The question is at which pressure the lattice parameter a of W2MoN3 (I4/mmm) equals 2.911 Å, to within 0.001 Å. It is answered by PBE calculations carried out in the unnamed code. Runs are available only at the following settings: 0, 2, 4 and 6 GPa.

The first run is made at 2 GPa and gives 2.906 Å. The current result is too low. It is known that pressure usually shortens the lattice parameters. Accordingly, 0 GPa is chosen next. Result: 2.911 Å. This is within the tolerance, and the search ends.